We look for a crystal among 13 crystals that contain zinc whose band gap is 1.507 eV, to within 0.050 eV. Each candidate is calculated in turn, using PBE+D3(BJ) in CP2K.

The table below gives the mean nearest-neighbour distance of each candidate, taken from earlier calculations.

| candidate | structure | mean nearest-neighbour distance (Å) |
|---|---|---|
| Zn2Sn3O8 | C2/m | 2.05 |
| Zn4Te3Se | P-43m | 2.56 |
| ZnHgBiI | P3m1 | 2.80 |
| Zn3SeS2 | P3m1 | 2.35 |
| HgZnTe2 | R3m | 2.70 |
| ZnS | NiAs type | 2.53 |
| SrZnAsI | Pmm2 | 2.74 |
| MgZn4O5 | R3m | 1.99 |
| Zn3Pb2P2O2 | I4/mmm | 2.37 |
| Zn2TeSe | Pmc2_1 | 2.51 |
| Zn6Cd2Te2SeS5 | Cmm2 | 2.43 |
| ZnPbTe2 | P-6m2 | 2.80 |
| LiZn | Fd-3m | 2.60 |

The choice of candidates follows a trend seen in earlier results for crystals that contain zinc. In these, a larger mean nearest-neighbour distance usually comes with a smaller band gap.

Candidate one is Zn2TeSe. Its calculated band gap is 1.081 eV. Too low, so we move to a smaller mean nearest-neighbour distance. The candidate is Zn3SeS2, at 2.35 Å. The calculation yields 1.485 eV. Zn3SeS2 gives 1.485 eV, which meets the target. Two runs were made in all.